Our question concerns LiH3CO3 (Pna2_1): what pressure brings its lattice parameter c to 4.746 Å, give or take 0.005 Å? To find out, we run r2SCAN+D3(BJ) calculations in the unnamed code. The calculations in this exercise can only be run at the following settings: 0, 1, 2 and 4 GPa.

As a starting point we take 0 GPa, and the result is 4.779 Å.

Our current result is too high, and we know that pressure usually shortens the lattice parameters. This tells us which side of the range to search, and the next run, with 2 GPa, gives 4.719 Å.

Fitting a straight line through the last two runs, we expect the target at about 1.1 GPa, so the next run is at 1 GPa, the nearest possible setting. It gives 4.747 Å.

This result is within the tolerance, which completes the search.

The following table gathers the runs just described, keeping the order in which they were done.

```
pressure (GPa)  c (Å)
0               4.779
2               4.719
1               4.747
```